Finding the strain along [0001] under uniaxial stress that gives LaLuO3 (P3m1) a chosen transverse strain

The question is which strain along [0001] under uniaxial stress brings the transverse strain of LaLuO3 (P3m1) to 0.38 %, within 0.04 %. Runs with AM05 in Quantum ESPRESSO are used to find it. Only the settings -1.6, -0.8, +0.8 and +1.6 % are accessible in the calculations.

The initial setting is +1.6 %. It gives -0.35 %.

The value obtained so far was too low. It is known that a crystal that is stretched in one direction usually shrinks across it. The next run therefore used +0.8 %, on the side this points to. It gave -0.18 %.

A linear estimate from the last two results points to about -1.84 %. The run at -1.6 %, the closest available setting, gives 0.38 %.

With this result, the target of 0.38 % is met within the tolerance. The search is complete.